Search over biaxial strain in the (001) plane for a target Fermi velocity of TaMo2 (Fmmm)

At which biaxial strain in the (001) plane does the Fermi velocity of TaMo2 (Fmmm) reach 7.429 ×10⁵ m/s, within 0.020 ×10⁵ m/s? PBE calculations in CP2K are used to find out. Only -0.75, 0, +0.75 and +1.5 % can be used as settings for the runs.

Starting from 0 % gives 7.379 ×10⁵ m/s. This is too low, and one run does not show which way to go. A second run at +0.75 % gives 7.270 ×10⁵ m/s. Since the value moved away from the target, the search turns to the other side, at -0.75 %, which gives 7.461 ×10⁵ m/s. No setting meets the target. Adjacent settings -0.75 % and 0 % give results on either side of 7.429 ×10⁵ m/s, neither within the tolerance. With 7.461 ×10⁵ m/s, -0.75 % is the closer of the two. A linear estimate between them places the target at about -0.46 %.